Target: a lattice parameter a of 5.325 Å for WSnO5 (I4mm), to within 0.001 Å, by varying the pressure. Calculations were done with PBE in Quantum ESPRESSO. We can carry out calculations at 0, 1.5, 3 and 6 GPa, and at no other settings.

We started at 0 GPa, which gives 5.335 Å. Because pressure usually shortens the lattice parameters, a result that is too high calls for a move towards 1.5 GPa. That run gives 5.325 Å. This is close enough to 5.325 Å, and the search ends after two runs.